Calculations with LDA in CP2K 2026.2 are made for one candidate at a time to find which of 11 crystals that contain selenium has an effective electron mass of 0.251 mₑ to within 0.020 mₑ.

Earlier calculations give the following values of minimum direct gap for the candidates.

\begin{tabular}{lrr}
\hline
candidate & structure & minimum direct gap (eV) \\
\hline
AlAgSeS & I2\_12\_12\_1 & 1.451 \\
Zn6Te2Se3S & P3m1 & 0.330 \\
Zn3Se2S & Imm2 & 1.415 \\
ScAl2InSe6 & Cm & 1.032 \\
Zn5PbSe3S3 & Cm & 1.475 \\
Mg3Cd5Te6Se2 & R3m & 0.560 \\
Ga3InSe2S2 & P3m1 & 0.859 \\
Mo2Se3S & P-3m1 & 1.494 \\
Mg2ZnCdSeS3 & Cm & 1.821 \\
Zn4Te3Se & Pm & 0.814 \\
MoSe2 & P6\_3/mmc & 1.511 \\
\hline
\end{tabular}

Earlier results for crystals that contain selenium show that those with a larger minimum direct gap mostly have a larger effective electron mass. This guides the choice of candidates.

1. The search begins with Mo2Se3S, for which the result is 0.572 mₑ.
2. The result is too high. Zn4Te3Se, with a smaller minimum direct gap (0.814 eV), follows and gives 0.098 mₑ.
3. By a linear estimate the target corresponds to a minimum direct gap of about 1.033 eV. The nearest remaining candidate, ScAl2InSe6 (1.032 eV), gives 0.564 mₑ.
4. A straight line through the two latest points meets the target near a minimum direct gap of 0.886 eV, so Ga3InSe2S2 (0.859 eV) is chosen. Result: 0.122 mₑ.

Status after four runs: no crystal found. The results and the search rule place the minimum direct gap of the wanted crystal between 0.859 eV and 1.032 eV, and no remaining candidate has a minimum direct gap there. Closest so far: Ga3InSe2S2, with 0.122 mₑ.